Finding the share of Ir replaced by Pd that gives Co3Ir (P-6m2) a chosen net spin moment per atom

We want to find the share of Ir replaced by Pd at which Co3Ir (P-6m2) has a net spin moment per atom of 1.28 μB, give or take 0.01 μB. To find it, we run PBEsol calculations in VASP. The available settings are limited to 0, 25, 50, 75 and 100 %.

Our first try is at 0 %, which gives 1.22 μB. The value from the first run, made at one end of the range of settings, is too low. The remaining candidates all lie on one side of it. Taking 50 % next, we get 1.29 μB. The result is close enough to the target, so we are done after two runs.